## Finding the strain along [010] under uniaxial stress that gives Nb2VRe (P2/m) the wanted mean nearest-neighbour distance

For Nb2VRe (P2/m), we search for the strain along [010] under uniaxial stress that gives a mean nearest-neighbour distance of 2.6796 Å within 0.0009 Å, calculating each setting with PBEsol in the unnamed code. Keep in mind that calculations are available only at -1, 0, +1 and +2 %, so the answer has to be one of these settings.

At 0 %, the first calculation yields 2.6948 Å.
Too high. To learn which direction helps, we make a second run at +2 % and obtain 2.6793 Å.
This is within the tolerance, so the search stops here.
Interpolated between the runs we made, the setting for exactly 2.6796 Å is about +1.96 %.